Matching a required ionisation energy within films that contain magnesium

This section searches 8 films that contain magnesium for an ionisation energy of 6.336 eV ± 0.020 eV. Calculations use HSE06@PBE in GPAW 26.7.0, one candidate at a time. The calculations use structures previously relaxed with PBE.

Table: band gap per candidate, from earlier calculations.

```
candidate,crystal structure,film,band gap (eV)
MgSnO3(0001),R-3,19.0 Å,4.3
CaMgC4(010),Cm,7.4 Å,4.1
CaMg2Sb2(0001),P-3m1,15.2 Å,1.9
Mg3Cd3Te2SeS3(10-10),P31m,19.5 Å,2.2
MgCdSe2(10-10),P6_3mc,11.2 Å,2.0
MgHg2SeS2(11-20),P3m1,6.4 Å,2.1
MgTe(110),zinc blende,4.6 Å,3.6
MgCd2Se3(10-10),P6_3mc,3.8 Å,2.8
```

In earlier results for films that contain magnesium, band gap and ionisation energy mostly rise together: a larger band gap means a higher ionisation energy. This informs which candidate is tried. Mg3Cd3Te2SeS3(10-10) is calculated first. Result: 6.398 eV. Too high. Next candidate with a smaller band gap: MgCdSe2(10-10) (2.0 eV), result 6.348 eV. The crystal sought has been found, after two runs.